Among 9 crystals of space group P4mm, I looked for one with a band gap of 3.68 eV, give or take 0.10 eV. Each candidate was calculated separately with HSE06 in VASP 6.6.1. Before these calculations, the structures had been relaxed with r2SCAN, which is another method. These are the candidates, along with their mean atomic mass, which is already known:

| candidate | mean atomic mass (u) |
|---|---|
| BaSnS3 | 70.4 |
| LaYCu2Te2O2 | 80.3 |
| Ti2SnPbO6 | 51.8 |
| ZrTiGe2O6 | 38.0 |
| MgHfO3 | 50.2 |
| MgZrO3 | 32.7 |
| LaScCu2Te2O2 | 74.8 |
| WSeO6 | 44.9 |
| MgTiO3 | 24.0 |

Among crystals of space group P4mm, the earlier data show mean atomic mass and band gap mostly moving in opposite directions: a higher mean atomic mass usually means a smaller band gap. The choice of candidates follows that.

BaSnS3 comes first, at 0.00 eV. Too low means going to a lower mean atomic mass. For MgTiO3 (mean atomic mass 24.0 u) the result is 4.73 eV. Drawing a straight line through the previous two points, the target should be near a mean atomic mass of 34.3 u. The nearest remaining candidate is MgZrO3, at 32.7 u, which gives 3.74 eV. This crystal fits 3.68 eV, which means the search is over after three runs.